The runs below search 9 crystals of space group P-6m2 for one with a transverse speed of sound of 2.782 km/s, within 0.080 km/s. Candidates are taken in turn, and each is calculated with PBEsol in VASP 6.6.1. Values of the mean nearest-neighbour distance for all candidates, taken from earlier calculations, appear in the following table.

| candidate | mean nearest-neighbour distance (Å) |
|---|---|
| LuGaIn2O6 | 2.07 |
| KSr2AsBr2 | 3.17 |
| Cu3Pd3Sn2 | 2.68 |
| Ag3Pd | 2.81 |
| KSnPBr2 | 2.78 |
| ZrHf3N4 | 2.25 |
| Ir3Ru3W2 | 2.69 |
| CoAg2Sn2 | 2.64 |
| HfV5N6 | 2.06 |

In earlier results for crystals of space group P-6m2, a lower transverse speed of sound mostly appears together with a larger mean nearest-neighbour distance, and the search used this relation to decide which candidates to calculate.

A first calculation, for Ag3Pd, returns 1.988 km/s. The value falls short, so Cu3Pd3Sn2 is calculated next, as its mean nearest-neighbour distance of 2.68 Å is smaller. This gives 2.132 km/s. From a straight line through the previous two points, the target should correspond to a mean nearest-neighbour distance of about 2.09 Å. The candidate nearest to this is LuGaIn2O6, with 2.07 Å, which gives 2.735 km/s. With this the search ended, since this crystal meets the target of 2.782 km/s, after three runs in total.